At what share of As replaced by N does the Debye temperature of Al2Ga3InAs6 (P31m) reach 482 K, to within 10 K? In this example we answer that question with PET-MAD-S 1.6 calculations in UPET 0.3.1. We are limited to a fixed set of settings here, namely 33.3, 66.7, 83.3 and 100 %, so no other values can be chosen.

Our first calculation is at 33.3 %. The result is 388 K.

As the first run was made at an end of the range and fell short, there is just one direction left to explore. Trying 83.3 % gives 556 K.

Fitting a straight line to the last two runs puts the target at about 61 %. Running at the nearest available setting, 66.7 %, we obtain 488 K.

That falls within the tolerance, and the search is complete.